Which of 10 crystals that contain aluminium has a basal-plane lattice thermal conductivity at 300 K of 35 W/(m K), within 1 W/(m K)? The basal-plane lattice thermal conductivity at 300 K is calculated with PET-OMAD-S in UPET 0.3.1 for one candidate at a time.

Listed below is the Debye temperature of each candidate, taken from earlier calculations.

```
candidate	structure	elastic Debye temperature (K)
Sc2AlN3	P-3m1	891
AlIn2P3	P3m1	330
GaAlP2	R3m	423
AlGa2In2P5	R3m	351
AlIn4As5	R3m	246
GaAlP2	I-42d	446
AlIn4P5	R3m	313
AlIn4N5	R3m	402
AlIn4Sb5	R3m	205
AlGa3InP5	R3m	380
```

The choice is guided by earlier results for crystals that contain aluminium: in these, a higher Debye temperature mostly comes with a higher basal-plane lattice thermal conductivity at 300 K.

Calculated first, AlIn4P5 gives 33 W/(m K). The value falls short, so the choice falls on a higher Debye temperature: AlIn2P3 (330 K) yields 32 W/(m K). Contrary to the rule of thumb, AlIn2P3 moved the result away from the target. The Debye temperature therefore does not decide everything, and the search continues. With the result below the target, AlGa3InP5 is chosen for its higher Debye temperature of 380 K. It gives 35 W/(m K). The crystal thus meets the target within the tolerance, and the search ended.